Which of 8 crystals of space group P6_3/mmc has a Young's modulus of 48 GPa, within 6 GPa? To find out, we run MACE-MPA-0 calculations in MACE, one candidate per run.

The table below lists the volume per atom of each candidate, known from earlier calculations.

```
candidate  volume per atom (Å³)
Ti2RuC                    12.67
CaTe                      40.16
Zr2RuC                    15.70
Hf2RuC                    15.17
ScHfSi                    18.54
CrB2                       7.84
SrLiSn                    28.96
AlInCu2O5                 11.62
```

Because earlier results for crystals of space group P6_3/mmc show a larger volume per atom mostly paired with a lower Young's modulus, the volume per atom guides which candidate to try.

1. The first candidate is Ti2RuC, and it gives 133 GPa.
2. The value is too high. A crystal with a larger volume per atom is taken next, ScHfSi (18.54 Å³), and gives 136 GPa.
3. So ScHfSi is a step the wrong way, which tells us there's more to this than the volume per atom. A crystal with a larger volume per atom is needed because the last value is too high. The choice falls on SrLiSn (volume per atom 28.96 Å³), which gives 45 GPa.

So the search is over, since this crystal is the one being looked for.